**Looking for the biaxial strain in the (001) plane that gives TiO2 (I4_1/amd) the wanted volume per atom**

We want the volume per atom of TiO2 (I4_1/amd) at 11.646 Å³, within 0.030 Å³, and need the biaxial strain in the (001) plane that gets us there. Method: Buckingham, program: LAMMPS. The available settings are limited to -2.4, -1.2, 0, +1.2 and +2.4 %, and the answer must be sought among these.

At 0 % the first run comes out at 11.335 Å³. The value so far is too low. Since stretching a crystal usually gives it more volume, the next run uses +1.2 %, which gives 11.482 Å³. The linear estimate says about +2.5 %. We ran the nearest available setting, +2.4 %, and got 11.648 Å³. That matches 11.646 Å³ within the tolerance. Search finished.